## Tuning the distance to the site's neighbours of MoSi (P2_13) by share of Si replaced by Bi

The distance to the site's neighbours of MoSi (P2_13) should come to 2.776 Å, within 0.008 Å. The share of Si replaced by Bi that achieves this is sought with PET-MAD-S 1.6 in UPET 0.3.1. The available settings are 0, 6.25, 12.5 and 25 %, and nothing in between can be run.

At 25 %, the first result is 2.936 Å. Already at an end of the range, the first run gave a value that is too high. That leaves settings on one side only. Next is 12.5 %, which gives 2.902 Å. Going the same way, the search continues at 6.25 %. Result: 2.895 Å. The last step went the right way but not far enough. Next comes 0 %, further on. It gives 2.778 Å. Here the search ends, since the result is within the tolerance.